This search seeks the pressure at which the minimum direct gap of GaP (zinc blende) equals 2.16 eV within 0.04 eV, computed with r2SCAN in the unnamed code. The accessible settings are restricted to -2, -1, 0, 0.9, 2.1, 4.5, 9, 15, 22.5 and 30 GPa.

The run at 0 GPa returns 2.36 eV. Too high, but the trend is not yet known. A second run at -2 GPa yields 2.15 eV.

This is within tolerance of the target, and no further runs are needed. Interpolation between the runs places exactly 2.16 eV at about -1.905 GPa.